In this exercise I search 15 palladium-doped crystals for a maximum gap near the Fermi level of 3.696 eV, within 0.100 eV, calculating one candidate at a time with HSE06 in the unnamed plane-wave code. Earlier calculations give the change in volume per atom for each candidate, as listed here.

| candidate | crystal structure | defect | change in volume (%) |
|---|---|---|---|
| BaNiO3 | P6_3mc | Pd-doped, cell of 30 atoms | 2.3 |
| MgO | rock salt | Pd-doped, cell of 54 atoms | 1.1 |
| Si2N2O | Cmc2_1 | Pd-doped, cell of 60 atoms | 0.7 |
| CdSiP2 | I-42d | Pd-doped, cell of 40 atoms | -1.5 |
| Si3N4 | P6_3/m | Pd-doped, cell of 42 atoms | 1.5 |
| Hf3N4 | I-43d | Pd-doped, cell of 28 atoms | 0.5 |
| CuPN2 | I-42d | Pd-doped, cell of 64 atoms | 0.8 |
| HfSiO4 | I4_1/amd | Pd-doped, cell of 48 atoms | 1.9 |
| Ta2O5 | Cmmm | Pd-doped, cell of 28 atoms | -0.7 |
| TiO2 | I4_1/amd | Pd-doped, cell of 30 atoms | 0.4 |
| AlCuO2 | P6_3/mmc | Pd-doped, cell of 32 atoms | 0.6 |
| PtS | P4_2/mmc | Pd-doped, cell of 32 atoms | 0.1 |
| SiO2 | P3_221 | Pd-doped, cell of 54 atoms | 1.1 |
| Bi2SeO2 | I4/mmm | Pd-doped, cell of 25 atoms | 4.5 |
| ZrO2 | P4_2/nmc | Pd-doped, cell of 48 atoms | 0.8 |

Earlier results for palladium-doped crystals show that those with a larger change in volume per atom mostly have a larger maximum gap near the Fermi level. I use this to choose the next candidate.

The first candidate is Pd-doped CuPN2, and its maximum gap near the Fermi level comes out as 2.245 eV. This is too low, so I take a crystal with a larger change in volume per atom next: Pd-doped HfSiO4, whose change in volume per atom is 1.9 %. It gives 3.637 eV. It matches the target of 3.696 eV within the tolerance, so this is the crystal I was looking for.